To identify the biaxial strain in the (110) plane giving an in-plane stress of −1.337 GPa (tolerance 0.100 GPa) for InSb (zinc blende), we performed r2SCAN calculations in VASP at several settings. Runs are available at -1.6, -0.8, +0.8 and +1.6 % and at no other settings.

At −0.8 %, the calculated value is −0.671 GPa. Because more stretching needs more tensile stress, a result that is too high points towards −1.6 %. The calculation at that setting gives −1.392 GPa. This meets the target within the tolerance, and the search is therefore complete.